This search looks for the share of Se replaced by Te at which the lattice parameter a of GeSnSe2 (single layer) equals 4.098 Å, with a tolerance of 0.030 Å. The calculations are done with r2SCAN+rVV10 in the unnamed code. Runs can be performed at 0, 25, 50, 75 and 100 % and at no other settings.

Starting at 25 %, the calculation returns 4.004 Å.

A second point is needed, as the first is too low and says nothing about the trend. At 0 % the value is 3.959 Å.

By a linear estimate from the two most recent runs, the target lies at about 77 %. At 75 %, the nearest available setting, the result is 4.249 Å.

Since the target falls between the values at 25 % and 75 %, 50 % is tried next. It gives 4.153 Å.

The results for 25 % and 50 %, two neighbouring settings, enclose the target of 4.098 Å, yet neither is within the tolerance. No setting is found. The best available is 50 %, with 4.153 Å. Linear interpolation between the two suggests about 41 %.